Sought: the share of O replaced by S at which MnO2 (Pnma) has a formation energy of −1.3819 eV/atom, within 0.0600 eV/atom. Calculations with PBEsol in VASP. Only the settings 0, 25, 62.5, 75 and 100 % are available for runs.

At 100 % the value is −0.5442 eV/atom. With the value from the extreme setting too high, the search moves inward to 75 %, which gives −0.7530 eV/atom. Still short of the target after a step the right way. At 25 %, further on, the result is −1.3418 eV/atom. The search is complete after three runs, as this result lies within tolerance.

Below are all runs, in the order they were made.

| share replaced (%) | formation energy (eV/atom) |
|---|---|
| 100 | −0.5442 |
| 75 | −0.7530 |
| 25 | −1.3418 |